**Finding the pressure that gives Y2HfGeO7 (Cm) the right mean nearest-neighbour distance**

To settle which pressure yields a mean nearest-neighbour distance of 1.954 Å for Y2HfGeO7 (Cm), within 0.001 Å, a series of r2SCAN+rVV10 calculations was run in the unnamed plane-wave code. Because runs can only be performed at 0, 2.5, 5, 7.5 and 10 GPa, the question comes down to choosing among these settings.

At 0 GPa, the opening run comes out at 1.967 Å.

So far the result is too high. Physics offers a guide here: pressure usually brings the atoms closer together. Following that hint, the next run uses 2.5 GPa and yields 1.962 Å.

A straight line through the last two runs reaches the target at about 6.5 GPa. The nearest available setting is 7.5 GPa, which gives 1.954 Å.

That falls inside the tolerance, which brings the search to a close.